# Density of ScAlBi2O6 (R3) as a function of biaxial strain in the (0001) plane

We seek the biaxial strain in the (0001) plane that brings the density of ScAlBi2O6 (R3) to 7.488 g/cm³, within 0.020 g/cm³, using PBE calculations in GPAW. Runs can be made only at 0, +1, +2 and +3 %.

Starting at 0 %: 7.613 g/cm³.
It is known that stretching a crystal usually lowers its density. With the value too high, the search moves to +1 %, which gives 7.499 g/cm³.
The result lies within the tolerance around the target 7.488 g/cm³. The search stops after two runs.